The question here is at which pressure the mean nearest-neighbour distance of La2ScGaO6 (Fm-3m) reaches 2.049 Å, within 0.003 Å. We answer it with PBEsol calculations in VASP. The available settings for this search are 0, 5, 10, 15 and 20 GPa, so the answer has to be taken from these alone.

At 0 GPa, the starting point, the result is 2.109 Å. With the value too high, the choice of the next setting follows from the fact that pressure usually brings the atoms closer together. Accordingly, 5 GPa is tried next, and it yields 2.091 Å. Based on a linear estimate through the last two runs, the target should lie at about 16.7 GPa. At 15 GPa, the nearest available setting, the result is 2.060 Å. From a straight line through the latest two values, the target falls at roughly 18.5 GPa. Running the nearest setting, 20 GPa, gives 2.047 Å. The result is close enough to the target of 2.049 Å, and the search stops after four runs.